Using PBE+D3(BJ) in GPAW, we search for the thickness of a film with (110) faces at which the minimum direct gap of ZnS (zinc blende) equals 2.581 eV within 0.002 eV. Before these calculations, all structures had been relaxed with PBEsol. Only the settings 3.8, 5.7, 7.6 and 9.5 Å are available for runs.

The first run, at 9.5 Å, gives 2.511 eV.

Since the first run, at an extreme setting, came out too low, settings on only one side are left. Next: 5.7 Å, giving 2.581 eV. The result meets the target of 2.581 eV within tolerance, and the search is complete.